The search covers 10 point defects in crystals that contain zinc and looks for a maximum gap near the Fermi level of 2.2 eV ± 0.1 eV. Each candidate gets its own PBE calculation in the unnamed code.

Earlier calculations supply the changes in volume per atom listed here for all candidates.

| candidate | crystal structure | defect | change in volume (%) |
|---|---|---|---|
| MgZn4O5 | R3m | Ga-doped, cell of 30 atoms | 0.766 |
| Zn2GeSnO6 | R3 | N-doped, cell of 40 atoms | 0.440 |
| Zn2In2CdO6 | R3m | Mg-doped, cell of 44 atoms | -0.113 |
| Mg2ZnO3 | P-3m1 | Cl-doped, cell of 24 atoms | 8.320 |
| Mg2ZnCdO4 | Cm | Ga-doped, cell of 32 atoms | -0.977 |
| MgZnCd2S2O2 | Amm2 | Cl-doped, cell of 32 atoms | 2.267 |
| Li4Zn4AsP3 | P-43m | C-doped, cell of 48 atoms | -3.116 |
| MgZn2O3 | Cmc2_1 | Ni-doped, cell of 24 atoms | -0.344 |
| Zn2SeS | P-4m2 | Br-doped, cell of 32 atoms | 3.574 |
| MgZnSiGeO6 | R3 | Sb-doped, cell of 40 atoms | 6.237 |

In point defects in crystals that contain zinc, a larger change in volume per atom usually comes with a larger maximum gap near the Fermi level, according to earlier results. The search relies on this.

1. The search begins with Cl-doped MgZnCd2S2O2, whose maximum gap near the Fermi level is 1.1 eV.
2. That is too low, so the next candidate has a larger change in volume per atom: Cl-doped Mg2ZnO3, at 8.320 %. It gives 2.2 eV.

The value falls within the tolerance, which makes this the crystal the search looks for.